**Search across films that contain germanium for a given electron affinity**

Among 13 films that contain germanium, we look for one whose electron affinity lies within 0.100 eV of 3.616 eV. The calculations use VASP at the PBE level, one candidate at a time. Earlier calculations give the following values of band gap for the candidates.

```
candidate	crystal structure	film	band gap (eV)
GeSn4Te4Se(11-20)	R3m	6.6 Å	0.50
Al4GeO8(001)	C2/m	22.8 Å	1.95
Si4GeSn(11-20)	P3m1	4.0 Å, H-capped	2.01
SiGe5(100)	Imm2	4.0 Å, H-capped	1.86
Ge2Sb2Te5(010)	Cm	12.2 Å	0.53
GePbSe2(110)	P4/mmm	11.9 Å	0.88
Si3Ge2(100)	C2/m	11.4 Å, H-capped	1.06
Ge3Sn2(100)	C2/m	12.5 Å, H-capped	0.21
Ge4F(0001)	–	13 Å, H-capped, F at the surface	0.00
Ge3C(11-20)	P3m1	7.3 Å	0.20
ZnGeO3(11-20)	R3c	7.6 Å	1.51
GeSnTeS(010)	Cm	6.3 Å	0.52
Ge2Sn2Te3Se(010)	Cm	8.6 Å	0.63
```

In earlier results for films that contain germanium, crystals whose band gap is larger mostly have an electron affinity that is smaller. This trend steers the search. For the first candidate, Ge4F(0001), the result is 7.041 eV. Too high. The next choice is Si4GeSn(11-20), whose band gap of 2.01 eV is larger, and it yields 3.071 eV. A linear estimate from the last two results suggests a band gap of roughly 1.73 eV. The nearest remaining candidate is SiGe5(100), at 1.86 eV, which yields 3.122 eV. From the last two results, a linear estimate places the target at about 0.41 eV in band gap. Among those left, GeSn4Te4Se(11-20) is nearest, with 0.50 eV, and returns 4.140 eV. Drawing a straight line through the two most recent results points to a band gap near 1.20 eV. We therefore try Si3Ge2(100) (1.06 eV) and obtain 3.624 eV. As this falls within the tolerance, the search ends with this crystal after five runs.